This section finds the share of Ga replaced by Al that gives GaInN2 (R3m) a volume per atom of 13.25 Å³, within 0.03 Å³. All runs used PET-OMAD-S as implemented in UPET. Only 0, 33.3, 66.7 and 100 % are available as settings for the runs.

The first run, at 66.7 %, gives 13.08 Å³. The value is too low, and one run does not show which way to go. A run at 33.3 % gives 13.25 Å³. The search stops here, since the result matches 13.25 Å³ within the tolerance.